Screening crystals of four elements by density

I have 12 crystals of four elements to choose from and want one with a density of 6.3 g/cm³, within 0.1 g/cm³. The density is calculated with MACE-MPA-0 in MACE 0.3.16, candidate by candidate.

As a guide, here is the known mean atomic mass of each candidate.

| candidate | mean atomic mass (u) |
|---|---|
| AlGa3In2As6 (Cm) | 76 |
| Eu3Zn6As5P (P31m) | 84 |
| LuScIn2O6 (P-3m1) | 55 |
| HgSiH2O4 (Pmc2_1) | 37 |
| Y4AlPd4Bi (P4/m) | 102 |
| ZrTiCN (P4/mmm) | 41 |
| Fe2Ni6Pd3Pt (Pmm2) | 82 |
| Sr2ZrHfO6 (Pmna) | 54 |
| Ti2Ge3SnO9 (P4/mmm) | 38 |
| ZnBe2CdO4 (Pm) | 32 |
| TaTl3Se2S2 (Fmm2) | 127 |
| LaLu2YO6 (R32) | 67 |

Among crystals of four elements, a higher mean atomic mass mostly goes with a higher density, as earlier results show. This tells me which candidate to try.

My first calculation is for LaLu2YO6, and it gives 7.8 g/cm³. Too high, so the next candidate should have a lower mean atomic mass. I pick Ti2Ge3SnO9, with 38 u, which gives 5.2 g/cm³. From the last two results, a straight line suggests a mean atomic mass near 50 u. I take Sr2ZrHfO6, the nearest of those left at 54 u, and obtain 6.3 g/cm³. That matches the target of 6.3 g/cm³, and I stop after three runs.